## Exercise: the mean nearest-neighbour distance of LaNdCuO4 (I4mm) as a function of the strain along [110] under uniaxial stress

Using VASP and PBE, we search for the strain along [110] under uniaxial stress at which LaNdCuO4 (I4mm) reaches a mean nearest-neighbour distance of 2.1902 Å within 0.0007 Å. Calculations are available only at the following settings: -2.4, -1.6, -0.8 and 0 %.

At 0 %, the first result is 2.1917 Å. Recall that stretching a crystal usually moves its atoms apart. The value so far being too high, the next run takes -1.6 %, and the result is 2.1842 Å. With the target between the values for -1.6 % and 0 %, we choose -0.8 % in between and find 2.1884 Å. Here the search ends without success. The results for -0.8 % and 0 %, two neighbouring settings, bracket the target of 2.1902 Å, and neither is close enough. We report 0 % as the closest, with 2.1917 Å. A straight line between the two would reach the target at about -0.36 %.